The biaxial strain in the (001) plane is sought at which Ni2PdPtGe4 (Pm) has a mean nearest-neighbour distance of 2.4075 Å, with a tolerance of 0.0009 Å. Calculations with PBEsol in VASP decide the question. The set of permitted settings is restricted to -2, -1, 0, +1 and +2 %.

The first run, at 0 %, gives 2.4120 Å. The current result is too high, and stretching a crystal usually moves its atoms apart. The search therefore moves to -2 %. Result: 2.4031 Å. A straight line through the last two runs reaches the target at about -1.0 %. The nearest available setting is -1 %, which gives 2.4075 Å. The deviation from 2.4075 Å is within the tolerance. The search is complete after three runs.

A complete record of the runs, in the order carried out, is given below.

```
strain (%)  mean nearest-neighbour distance (Å)
0                                        2.4120
-2                                       2.4031
-1                                       2.4075
```